At what strain along [0001] under uniaxial stress does the volume per atom of AlAgS2 (P3m1) reach 18.90 Å³ within 0.01 Å³? Runs with MACE-MPA-0 in MACE settle this. Calculations are available only at -0.75, 0, +0.75 and +1.5 %, so the answer must be chosen from these settings.

The first run, at 0 %, gives 18.84 Å³.

The value so far is too low. Since stretching a crystal usually gives it more volume, the next run uses +1.5 %, which gives 18.96 Å³.

A linear estimate places the target at about +0.75 %. At +0.75 %, the nearest available setting, the result is 18.90 Å³.

This agrees with the target of 18.90 Å³ within the tolerance, so the search ends after three runs.